**On locating a prescribed shear modulus among crystals of space group I4/mmm**

A shear modulus of 69.88 GPa, within 3.00 GPa, is to be found among 12 crystals of space group I4/mmm. Calculations with MACE-MPA-0 in MACE 0.3.16 are carried out for one candidate at a time. Values of the volume per atom are available from earlier calculations for all candidates and are summarised in the following table.

| candidate | volume per atom (Å³) |
|---|---|
| Co4Ni3 | 10.93 |
| Ti3Ru2 | 14.85 |
| Ca3Ru2O7 | 12.60 |
| Al6Cu2Ru | 16.51 |
| LiPt8 | 15.16 |
| ThAl8Fe4 | 15.02 |
| Ni2CuIr | 12.18 |
| CuIr2 | 13.79 |
| Hf2MoSi6 | 14.91 |
| Au8Pt | 17.75 |
| Fe5Ni4 | 11.55 |
| Fe2Ni3 | 11.33 |

Earlier results for crystals of space group I4/mmm show that those with a larger volume per atom mostly have a lower shear modulus. This is used to guide the choice of candidates.

For the first candidate, Fe2Ni3, the calculation gives 82.27 GPa. A crystal with a larger volume per atom is needed because the last value is too high. The choice falls on Ni2CuIr (volume per atom 12.18 Å³), which gives 93.52 GPa. The result obtained for Ni2CuIr does not follow the expected trend and moves away from the target. Hence the volume per atom is not all that counts, and additional candidates are calculated. Since the value exceeds the target, a candidate with a larger volume per atom is chosen, namely CuIr2 (13.79 Å³). The calculation yields 116.98 GPa. Against the expectation from the rule of thumb, the value for CuIr2 lies further from the target. It follows that the volume per atom is not all that matters, and further candidates are examined. Since the value exceeds the target, a candidate with a larger volume per atom is chosen, namely Au8Pt (17.75 Å³). The calculation yields 24.38 GPa. A straight line through the last two results places the target at a volume per atom of about 15.80 Å³. Of the candidates left, LiPt8 comes nearest, with 15.16 Å³, and it gives 70.00 GPa. The target of 69.88 GPa is met within the tolerance, and the search among the crystals ends here.